**Target formation energy within crystals that contain vanadium**

This entry searches 16 crystals that contain vanadium for a formation energy of -2.4907 eV/atom. A deviation of 0.1000 eV/atom is accepted. Each candidate is calculated in turn with PBEsol in VASP. The mean nearest-neighbour distance of every candidate is known from earlier calculations. It is listed below.

```
candidate,structure,mean nearest-neighbour distance (Å)
HfNb2VN4,Pmm2,2.14
VCr2O6,Cmmm,1.88
VRu3,Cu3Au type,2.66
VInCd2O6,C2/m,1.96
NaVCuN2,P-4m2,2.08
V2SeS,P-6m2,2.39
Li2VO2,C2/m,1.91
Ta2NbV3C6,P-6,2.04
VCr5Si2,P-4m2,2.30
TaNbV2O10,Pm,1.82
TaNbVN3,Amm2,2.15
Nb2VC,P6_3/mmc,2.33
VMo3,Fm-3m,2.67
HfVO4,P4/mmm,2.09
VN,NiAs type,2.05
V2CrRh5,Amm2,2.61
```

This search draws on earlier results for crystals that contain vanadium. In those, the formation energy was mostly higher when the mean nearest-neighbour distance was larger. The next candidate is chosen accordingly. The search starts with TaNbVN3. The result is -1.3257 eV/atom. The value is too high. The search moves to a smaller mean nearest-neighbour distance. For TaNbV2O10, with 1.82 Å, the result is -2.5152 eV/atom. This is the crystal sought. The search stops after two runs.